The aim is the pressure giving Ta2WC3 (C2/m) a lattice parameter c of 6.14 Å, within 0.01 Å, found by PBEsol calculations in the unnamed code. Values exist only at 0, 5, 10 and 15 GPa, with no intermediate settings.

A first calculation at 0 GPa yields 6.22 Å. With the current value too high, the search moves to 5 GPa, because pressure usually shortens the lattice parameters. This setting gives 6.19 Å. By a straight line through the two latest runs, the target lies at about 13.3 GPa, so 15 GPa is next, giving 6.14 Å. As this lies within the tolerance, no further runs are needed. The search took three runs.